Among 12 films that contain phosphorus, we want one whose ionisation energy comes to 5.301 eV, within 0.040 eV. Calculations run one candidate at a time with PBE in CP2K.

For each candidate, the band gap from earlier calculations is as follows.

| candidate | crystal structure | film | band gap (eV) |
|---|---|---|---|
| In4As2PN(010) | Cm | 10.3 Å | 0.49 |
| In2AsP(11-20) | R3m | 6.4 Å | 0.64 |
| In5As2P3(100) | Imm2 | 6.4 Å | 0.66 |
| Li3PSe2S2(110) | Fmm2 | 14.4 Å | 2.04 |
| Li3PSe4(100) | I-42m | 14.9 Å | 1.26 |
| In3SbAsP(010) | Imm2 | 6.6 Å | 0.29 |
| Ga2AsP(11-20) | R3m | 4.0 Å | 1.77 |
| Al4InAs2P3(11-20) | R3m | 4.0 Å | 2.14 |
| In5As4P(11-20) | R3m | 8.7 Å | 0.86 |
| InP(110) | – | 8 Å, P at the surface | 1.18 |
| Al3AsP2(100) | – | 8 Å, As at the surface | 1.30 |
| GaP(11-20) | R-3m | 5.8 Å | 0.18 |

For films that contain phosphorus, earlier calculations suggest that the band gap and the ionisation energy tend to rise together: a larger band gap mostly means a higher ionisation energy. That guides which candidate to try. The search begins with Al4InAs2P3(11-20). Its ionisation energy is 5.962 eV. The value lies above the target, and InP(110), whose band gap of 1.18 eV is smaller, is tried next. The result is 5.157 eV. A straight line through the last two results puts the target at a band gap of about 1.35 eV. Of the candidates left, Al3AsP2(100) comes nearest (1.30 eV), and it gives 5.538 eV. A linear estimate based on the last two results gives a band gap of roughly 1.23 eV. Among those left, Li3PSe4(100) is closest at 1.26 eV. Its result is 5.362 eV. The search stops here without a match. Going by the results so far and the rule that guided the search, the crystal we are after should have a band gap between 1.18 eV and 1.26 eV, but none of the candidates not yet tried falls in that range. The closest result came from Li3PSe4(100), at 5.362 eV. This took four runs in total.